We ask which of 10 crystals of three elements has a mean nearest-neighbour distance of 2.8053 Å, within 0.0300 Å. The mean nearest-neighbour distance is calculated with PBE in VASP 6.6.1, one candidate at a time.

The following table gives the mean atomic mass, already available for all candidates.

```
candidate                  mean atomic mass (u)
In3Au5O4 (C2/m)                          116.11
InAg7O4 (P2/m)                            77.83
MnCrO3 (R3)                               30.99
CsKI2 (P-3m1)                            106.45
MgZn2O3 (Imm2)                            33.84
CrCuS2 (R3m)                              44.92
KInSe2 (I-42d)                            77.97
Zn2SnO3 (P3m1)                            49.58
LaScO3 (cubic perovskite)                 46.37
ZrSiSe (P4/nmm)                           66.09
```

Among crystals of three elements, a higher mean atomic mass has mostly gone together with a larger mean nearest-neighbour distance in earlier results, and the search makes use of this.

1. The first candidate is MgZn2O3, and its mean nearest-neighbour distance comes out as 1.9906 Å.
2. Being below the target, this result leads us to KInSe2, which has a higher mean atomic mass of 77.97 u. The calculation returns 2.7936 Å.

Since this result falls within the tolerance, this is the crystal that was sought, found after two runs.